Finding the biaxial strain in the (001) plane that gives CuAuSn8 (C222) a chosen in-plane stress

Here the task is to find the biaxial strain in the (001) plane that brings the in-plane stress of CuAuSn8 (C222) to 0.70 GPa, with a tolerance of 0.08 GPa. The runs are done with optB88-vdW in VASP. Keep in mind that the only settings I am able to compute are -1, -0.5, +0.5 and +1 %.

I begin at −0.5 %, which gives −0.48 GPa.

Since the value is too low and more stretching needs more tensile stress, I shift to +0.5 %. The result there is 0.47 GPa.

That moved in the right direction, though not far enough. The next run is at +1 %, further on, and gives 0.88 GPa.

The target 0.70 GPa lies between the results for +0.5 % and +1 %, which are neighbouring settings, but neither is close enough. The nearer of the two is +1 %, with 0.88 GPa. A straight line between them would reach the target at about +0.78 %.